Which of 10 crystals that contain magnesium has a band gap of 0.9 eV within 0.2 eV? To answer this, the band gap was calculated candidate by candidate using PBE in Quantum ESPRESSO. The table below lists the volume per atom of each candidate as known from earlier calculations.

| candidate | structure | volume per atom (Å³) |
|---|---|---|
| MgZn3CdTe5 | R3m | 31.8 |
| MgGeN2 | Pna2_1 | 12.1 |
| CaMgF4 | I4_1md | 13.8 |
| MgHf2ZnO6 | R3 | 11.8 |
| Mg3Zn2O5 | R-3m | 9.8 |
| Mg4Pd | Ccce | 22.4 |
| MgSe | zinc blende | 26.9 |
| MgHgF4 | Cmmm | 14.4 |
| Mg2PCl | P3m1 | 22.1 |
| MgZnF4 | Cmmm | 11.8 |

Within crystals that contain magnesium, earlier results link a larger volume per atom to a smaller band gap in most cases. The candidates were chosen on this basis.

1. First, MgSe was calculated. The result is 2.5 eV.
2. Since the value exceeds the target, MgZn3CdTe5 was taken next because of its larger volume per atom of 31.8 Å³. The result is 0.8 eV.

This crystal is the one sought, and the search ends after two runs.